# Search for the thickness of a film with (010) faces that gives IrBi2 (P2_1/c) a target surface energy

At which thickness of a film with (010) faces does IrBi2 (P2_1/c) have a surface energy of 0.925 J/m²? A deviation of up to 0.004 J/m² is accepted. The search uses PBEsol calculations run in GPAW 26.7.0. Calculations can be performed at 3.4, 6.8, 10.2 and 13.6 Å and at no other setting.

The first setting is 3.4 Å. It yields 0.859 J/m². Run 1 used the outermost setting. The value was below the target. Settings past this end do not exist. The search therefore continues inward with 6.8 Å. This run gives 0.903 J/m². The target is still ahead in the same direction. The run at 10.2 Å gives 0.924 J/m². This value is within the tolerance around the target of 0.925 J/m². The search is complete after three runs.

The table that follows records each run of the procedure above in its order of execution.

| thickness (Å) | surface energy (J/m²) |
|---|---|
| 3.4 | 0.859 |
| 6.8 | 0.903 |
| 10.2 | 0.924 |